# Progress on adjusting biaxial strain in the (10-10) plane to bring the density of Ga2TeS (R-3m) to a target value

We want to find the biaxial strain in the (10-10) plane at which the density of Ga2TeS (R-3m) comes to 5.901 g/cm³, to within 0.006 g/cm³, using LDA calculations in SIESTA. We can run the calculation at -1, -0.5, 0, +0.5 and +1 %, but not at settings between these values.

The first run, at 0 %, gives 5.966 g/cm³. Our current value was too high. Physics helps here: stretching a crystal usually lowers its density. That fixes the side of the next setting, +0.5 %, and the run there gave 5.935 g/cm³.

Drawing a straight line through the last two results puts the target at roughly +1.05 %. The next run was therefore at +1 %, the nearest available setting, and gives 5.904 g/cm³. The value is within the tolerance, and we stopped the search at this point, after three runs in total.